Task: among 14 crystals that contain hafnium, find one with a shear modulus of 61.4 GPa ± 4.0 GPa. Each candidate is calculated separately with MACE-MPA-0 in MACE 0.3.16.

For every candidate, the volume per atom is already available from previous calculations and is listed below.

| candidate | structure | volume per atom (Å³) |
|---|---|---|
| ZrHf3O8 | I-42d | 14.44 |
| RbHf2AlO6 | P4/mmm | 14.61 |
| NaLiHf4Bi2O12 | Pm | 13.20 |
| ZrHf4N5 | Immm | 11.77 |
| Hf4SeS7 | R3m | 23.71 |
| Zr3HfNbN5 | Imm2 | 11.89 |
| HfV3O8 | C2/m | 10.97 |
| Hf5GeN8 | F-43m | 12.74 |
| ZrHf7N8 | P-6m2 | 11.74 |
| HfTiSi2O8 | I-4m2 | 10.52 |
| HfTiWC | R3m | 15.13 |
| HfZn4SnO8 | F-43m | 12.04 |
| Ba3HfTi2O9 | P-3m1 | 13.67 |
| HfTi2Si3O12 | P1 | 16.97 |

In earlier results for crystals that contain hafnium, volumes per atom and shear moduli mostly move in opposite directions: a larger volume per atom, a lower shear modulus. The selection follows this trend.

The calculation for ZrHf7N8, the first candidate, yields 148.5 GPa. Above the target. Next is HfTi2Si3O12, whose volume per atom is larger at 16.97 Å³, with a result of 19.3 GPa. A straight line through the last two results gives a target volume per atom of about 15.27 Å³. HfTiWC, at 15.13 Å³, is the closest one left and yields 51.6 GPa. The linear estimate is a volume per atom of about 14.57 Å³. Of the remaining candidates, RbHf2AlO6 comes closest with 14.61 Å³, and it gives 82.8 GPa. No crystal was found. Judging by the results and the search rule, the volume per atom should lie between 14.61 Å³ and 15.13 Å³, yet every remaining candidate falls outside this interval. Closest was HfTiWC, with 51.6 GPa.